Using r2SCAN in the unnamed code, we look for the biaxial strain in the (0001) plane that brings the mean nearest-neighbour distance of GaIn2SbAs2 (P-3m1) to 2.789 Å, allowing a tolerance of 0.001 Å. Calculations are available only at the following settings: -2.4, -1.6, -0.8 and 0 %.

Starting at -2.4 %, the result is 2.781 Å. The current value is too low, and the physics offers a clear guide here: stretching a crystal usually moves its atoms apart. Following this, the search turns to -1.6 %, where the value is 2.789 Å. That result is close enough to the target, so no further runs are needed. In total the search took two runs.